We search 11 crystals that contain silicon for a mean nearest-neighbour distance of 2.53 Å, within 0.03 Å. Candidates are calculated one by one with PBEsol in GPAW 26.7.0.

The mean atomic mass is already known for each candidate.

| candidate | structure | mean atomic mass (u) |
|---|---|---|
| SiGeSnPb | P-4m2 | 106.7 |
| MnFe2Si | Heusler | 48.7 |
| TiNbSiGe | Pmmm | 60.4 |
| Nb2W2Si3Ge | Pmm2 | 88.8 |
| ZnSiO3 | R3c | 28.3 |
| HfPtSi | Pnma | 133.9 |
| Si3Ge | P-6m2 | 39.2 |
| YAl2SiGe | P-3m1 | 48.7 |
| Mn3Fe3Si2 | P-6m2 | 48.6 |
| HfSi2N4 | Cc | 41.5 |
| LaMn2Si2 | I4/mmm | 61.0 |

Earlier results on crystals that contain silicon show mean atomic mass and mean nearest-neighbour distance rising together in most cases. So a higher mean atomic mass points to a larger mean nearest-neighbour distance.

1. First comes Nb2W2Si3Ge, with a result of 2.57 Å.
2. Since the value is too high, the next candidate has a lower mean atomic mass. That is LaMn2Si2, with 61.0 u. Its result is 2.51 Å.

That matches the target of 2.53 Å. The search ends here.